We're searching for the pressure that gives LaScSi2O7 (C2) a change in volume per atom of -7.935 %, plus or minus 0.600 %, by running PBEsol in GPAW 26.7.0 at several settings. Runs exist for 4, 8, 12 and 16 GPa. Those are the only settings we can pick from.

We start at 16 GPa and get -12.396 %. So the opening run was at the edge of the range, and it gave too low a value. There is no room to go further out, which means every remaining candidate is on one side. We take 8 GPa next and get -5.997 %. A linear estimate from the last two points puts the target near 10.4 GPa. So we go to 12 GPa, the closest available setting, and get -9.140 %. Between 8 GPa and 12 GPa there is no other setting to try, and the target of -7.935 % lies between their results. Neither is within the tolerance. The best we have is 12 GPa, with -9.140 %. A straight-line interpolation suggests the target would sit near 10.5 GPa.